A crystal with the wanted Fermi velocity among crystals that contain sulfur

The target was a Fermi velocity of 3.929 ×10⁵ m/s, within 0.200 ×10⁵ m/s. The candidates were 12 crystals that contain sulfur. I calculated one at a time, with AM05 in SIESTA. From earlier calculations, the candidates have the following mean nearest-neighbour distances.

```
candidate  structure  mean nearest-neighbour distance (Å)
Cu2SeS         P-6m2                                2.490
Pt2SeS        P4/mmm                                2.561
Al2TeS        P4/mmm                                2.762
YS         rock salt                                2.733
SnS          WC type                                2.908
CuBiS2           R3m                                2.413
LiInS         P4/mmm                                2.547
In2TeS        P4/mmm                                2.973
GeS          WC type                                2.715
LaS        rock salt                                2.918
TiS          WC type                                2.454
CdCuS2          P3m1                                2.334
```

The choice follows a trend seen for crystals that contain sulfur: where the mean nearest-neighbour distance is larger, the Fermi velocity is mostly higher too.

In2TeS came first, with a result of 8.861 ×10⁵ m/s. The result was above the target. So I went to a smaller mean nearest-neighbour distance and chose Pt2SeS (2.561 Å). That gave 10.749 ×10⁵ m/s. With Pt2SeS the result moved the wrong way. So mean nearest-neighbour distance isn't the only factor. I continued from there. To lower the result, we chose CdCuS2, whose mean nearest-neighbour distance is smaller (2.334 Å). This gives 3.545 ×10⁵ m/s. A linear estimate from the last two results points to a mean nearest-neighbour distance near 2.346 Å. The closest remaining candidate is CuBiS2 (2.413 Å). The result was 4.029 ×10⁵ m/s. That matches 3.929 ×10⁵ m/s within the tolerance. This is the one. It took four runs.